The question is at which biaxial strain in its plane the film height of InSe (single layer) reaches 5.417 Å, within 0.008 Å. We answer it with PBE calculations in VASP. For this question, only the settings -2, -1, 0, +1 and +2 % are open to us in the runs.

Run 1 is made at 0 %. Result: 5.380 Å.

That is too low. With one run we cannot tell which way to go, so a second run is made at -1 %. It gives 5.421 Å.

The target is reached within the tolerance after two runs, and the search is complete.